Target: a minimum direct gap of 3.40 eV (tolerance 0.01 eV) for Si2GeN4 (P2_1/m), adjusted through the biaxial strain in the (001) plane. Method: PBEsol, VASP 6.6.1. Atomic positions and cell parameters were taken from earlier relaxations with PBE. The computed settings are restricted to -0.8, 0, +0.8 and +1.6 %.

The search starts at -0.8 %, with a result of 3.49 eV. A value that is too high at the very end of the range leaves only the settings on one side to be tried, and the search accordingly moved to 0 %, where the result was 3.45 eV.

A straight line through the last two runs reaches the target at about +1.00 %. The nearest available setting is +0.8 %, which gives 3.40 eV. This meets the target within the tolerance, so the search terminates.

The runs are collected below in the order in which they were made.

| strain (%) | minimum direct gap (eV) |
|---|---|
| -0.8 | 3.49 |
| 0 | 3.45 |
| 0.8 | 3.40 |